To find which of 14 crystals that contain oxygen reaches an onset of strong absorption of 2.91 eV (within 0.09 eV), I calculated candidates one after the other using PBEsol in VASP. From calculations done before, the band gap of each candidate is as follows:

| candidate | structure | band gap (eV) |
|---|---|---|
| Ti2SnPbO6 | I4mm | 1.06 |
| CaTa2Bi2O9 | I4/mmm | 2.08 |
| Ba2TaBiO6 | C2/m | 2.38 |
| ScTaSn2O6 | Fm-3m | 1.78 |
| ScAl2Ag3O6 | C2/m | 1.68 |
| TiO2 | Pbca | 2.32 |
| Ba2TaBiO6 | R-3 | 2.45 |
| SrBi2O6 | P-31m | 1.26 |
| LuYO3 | Pnma | 4.22 |
| LaLu2YO6 | Pmn2_1 | 4.41 |
| PbZrO3 | cubic perovskite | 2.33 |
| SrCaZr2O6 | P4/mmm | 3.28 |
| Zn4SiGeO8 | I-4 | 2.29 |
| Mg4Se3O | Pm-3m | 1.46 |

The guide here was a trend from earlier results for crystals that contain oxygen, in which a larger band gap mostly comes with a higher onset of strong absorption. Starting with CaTa2Bi2O9, I got an onset of strong absorption of 3.55 eV. With the result too high, SrBi2O6 came next because of its smaller band gap (1.26 eV). It gave 2.46 eV. Going by a straight line through the last two results, a band gap of about 1.60 eV should hit the target. That made ScAl2Ag3O6, with 1.68 eV, the next choice, and it gave 2.76 eV. The last two results, joined by a straight line, point to a band gap of about 1.89 eV. Among those left, ScTaSn2O6 is closest with 1.78 eV. Its result was 2.99 eV. Since this is within the tolerance, this crystal is the answer, found after four runs.